Strain along [1-100] under uniaxial stress needed for a chosen density in ZrAl4C4 (P-3m1)

The density of ZrAl4C4 (P-3m1) should come to 3.859 g/cm³, give or take 0.004 g/cm³. We vary the strain along [1-100] under uniaxial stress and compute the density with PBE in the unnamed code. Calculations exist for -2, -1, 0, +1 and +2 % and for no other settings.

Starting at 0 % yields 3.818 g/cm³. So far the result is too low. We know that stretching a crystal usually lowers its density. This points to −2 %, which gives 3.860 g/cm³. That is close enough to 3.859 g/cm³. The search stops after two runs.